The aim was to identify, among 10 films with (10-10) faces, a crystal whose ionisation energy is 5.50 eV to within 0.09 eV, with each candidate calculated in turn by HSE06@PBE in GPAW 26.7.0. Prior to these calculations, all structures were relaxed with PBE.

The following table collects the band gaps of the candidates, which are known from earlier calculations.

```
candidate             crystal structure                     film  band gap (eV)
InP(10-10)                     wurtzite                   10.9 Å            1.5
Mg3Te2S(10-10)                        –   12 Å, S at the surface            3.1
MgZn3Cd2O6(10-10)                     –  10 Å, Cd at the surface            2.6
ZnO(10-10)                     wurtzite                   14.2 Å            2.4
MgTe(10-10)                    wurtzite                    4.0 Å            3.6
SiGe3(10-10)                     P6_3mc          3.5 Å, H-capped            2.4
NaNbS2(10-10)                  P6_3/mmc                    5.9 Å            0.6
SiC(10-10)                     wurtzite          5.4 Å, H-capped            4.5
Li4BrCl3(10-10)                       –  14 Å, Br at the surface            5.9
AlGa2In3As3P3(10-10)               P31m                   18.5 Å            1.3
```

For films with (10-10) faces, earlier results indicate that the ionisation energy is mostly higher where the band gap is larger. We use this to guide the choice.

A first calculation for AlGa2In3As3P3(10-10) gives 5.12 eV. Since the result falls short of the target, we moved to a larger band gap and calculated InP(10-10) (1.5 eV), obtaining 5.55 eV. This matches the target of 5.50 eV within the tolerance, so this crystal is the one in question.